Here we ask which of 16 crystals of 5 elements comes within 0.200 mₑ of an effective hole mass of 0.846 mₑ. Calculations with PBE in SIESTA are run for one candidate after another. The crystal structures had been relaxed beforehand with PBEsol. For each candidate, the band gap is already known from earlier calculations. The values are collected in the following table.

```
candidate	band gap (eV)
Zn4Cd6TeSe3S6 (P1)	1.24
RbLiTaNbO6 (R3m)	2.52
CsLiTaNbO6 (R3m)	2.73
LaTaSiGeO8 (I-4m2)	3.08
Y2Sc4GaInN8 (Pm)	0.62
ScAl4Ga2InO12 (P1)	3.27
LiTaNbHO6 (R3)	2.84
ScAlGa4In2O12 (P1)	2.17
ZnCdGeSnO6 (R3)	1.52
Mg4SiGeSn2N8 (P1)	2.19
LaNbPb2S5O (Pmm2)	0.92
Y2Sc6AlGaN10 (P1)	0.34
Cs2CdPbBr3Cl3 (R3m)	2.16
ZrHfGeSnO8 (Pmmm)	1.20
Zn2Cd3TeSeS3 (P1)	1.08
ZnCdC4S4N4 (I-4)	3.75
```

Earlier results show that, for crystals of 5 elements, the effective hole mass is mostly larger where the band gap is larger. This is the rule we use to pick candidates.

1. We begin with LiTaNbHO6, which gives 1.661 mₑ.
2. The value lies above the target, so we turn to Mg4SiGeSn2N8, whose band gap of 2.19 eV is smaller. It comes out at 0.749 mₑ.

This is the crystal that meets the target, found after two runs.